One candidate at a time, PBE calculations in VASP give the band gap of 9 crystals that contain zinc, until one reaches 4.066 eV within 0.100 eV.

The table below collects the mean nearest-neighbour distance of all candidates, as obtained in earlier calculations.

| candidate | mean nearest-neighbour distance (Å) |
|---|---|
| ZnCd5Se6 (C2/m) | 2.6716 |
| Mg2Zn2Cd2Se5S (P3m1) | 2.5444 |
| YZnPb (Imma) | 2.9930 |
| Mg2Zn2CdO5 (Cm) | 2.0114 |
| Sr2ZnS3 (Pnma) | 2.5721 |
| HfTa2ZnO8 (P2) | 1.9639 |
| Mg2Zn (C2/c) | 2.9185 |
| Sr4MgZnB4O12 (C2/m) | 1.6751 |
| ZnPb5Se2S4 (C2/m) | 2.6987 |

In crystals that contain zinc, the band gap is mostly smaller when the mean nearest-neighbour distance is larger, as earlier results show. The search uses this trend to pick candidates.

1. First calculated is Mg2Zn2CdO5. Its band gap comes out as 1.125 eV.
2. Since the value is below the target, a crystal with a smaller mean nearest-neighbour distance is chosen next. This is Sr4MgZnB4O12, at 1.6751 Å, and it gives 4.096 eV.

That is within the tolerance, which ends the search with this crystal.